MnGa3Co3Pb (R3): the biaxial strain in the (0001) plane for a given in-plane stress

At which biaxial strain in the (0001) plane does the in-plane stress of MnGa3Co3Pb (R3) reach -1.50 GPa, within 0.30 GPa? Calculations with PBEsol in GPAW answer this. The available settings are limited to -2, -1, +1 and +2 %.

At +1 %, the first calculation gives 1.15 GPa. So far the value is too high. It is known that more stretching needs more tensile stress. This points to -2 % as the next setting. The result is -3.37 GPa. By a straight line through the last two results, the target lies at about -0.8 %. The nearest setting available is -1 %. There the result is -1.51 GPa. This is within the tolerance. The search ends.

All runs are listed below in the order they were made.

```
strain (%),in-plane stress (GPa)
1,1.15
-2,-3.37
-1,-1.51
```